The aim was to find, among 10 films with (100) faces, a crystal with an ionisation energy of 7.6 eV within 0.1 eV. Calculations used PBE in CP2K, one candidate after another. Structural relaxation had been done with PBEsol before these calculations.

We list below the band gap of each candidate. The values come from earlier calculations.

```
candidate         crystal structure    film  band gap (eV)
TiSiO4(100)                    Cmmm  12.5 Å          1.272
Si3Ge2C(100)                   Imm2   3.6 Å          0.813
Sn2Pb3Te4Se(100)               I4mm   4.5 Å          0.975
LaNbSi2O8(100)                I-4m2   6.9 Å          2.519
BaLiTeF(100)                 P4/nmm   6.7 Å          1.610
AlGaO3(100)                    C2/m  11.7 Å          3.150
GaIn2As3(100)                  Imm2   4.2 Å          1.539
ZrTiO4(100)                  Pmn2_1   5.8 Å          4.106
Si3GeC2(100)                   Imm2   6.2 Å          0.440
ScNbO4(100)                  Pmn2_1   8.5 Å          2.561
```

Among films with (100) faces, a larger band gap mostly goes with a higher ionisation energy, according to earlier results. This trend guided the search.

The first calculation, for Si3Ge2C(100), gives 5.0 eV. The value is too low. The next candidate, AlGaO3(100), has a larger band gap of 3.150 eV and gives 6.9 eV. The linear estimate for the band gap is 4.011 eV. Among those left, ZrTiO4(100) is closest, at 4.106 eV. Its value is 7.6 eV. The result is within the tolerance, so the search ends with this crystal after three runs.